# Ga3As2P (Pmm2): volume per atom against biaxial strain in the (100) plane

Runs with PBEsol in VASP are used to find the biaxial strain in the (100) plane at which Ga3As2P (Pmm2) reaches a volume per atom of 22.376 Å³. A deviation of up to 0.050 Å³ is accepted. We can run at 0, +1, +2 and +3 %. No other settings are possible.

We start at +1 %. The result is 22.071 Å³.

The value so far is too low. We know that stretching a crystal usually gives it more volume. This points to +3 % as the next setting. It gives 22.750 Å³.

By a linear estimate, the target lies at about +1.9 %. The next run is at +2 %, the nearest available setting. It yields 22.405 Å³.

The tolerance is met, so the search ends. It took three runs in total.